We seek the biaxial strain in the (010) plane at which the strain normal to the plane of TaNbP2 (Imm2) reaches 0.348 % within 0.090 %, using calculations with LDA in GPAW. The accessible settings are limited to -1, -0.5, +0.5 and +1 %.

At -1 %, the first run yields 0.852 %. As a crystal that is stretched in a plane usually gets thinner across it and the result so far is too high, the search moves to +0.5 %, giving -0.408 %.

A straight line through the last two runs reaches the target at about -0.40 %. The nearest available setting, -0.5 %, gives 0.410 %. This lies within tolerance, so the search stops after three runs.

Below, each run is listed in the order in which it was carried out.

```
strain (%)  normal strain (%)
-1                      0.852
0.5                    -0.408
-0.5                    0.410
```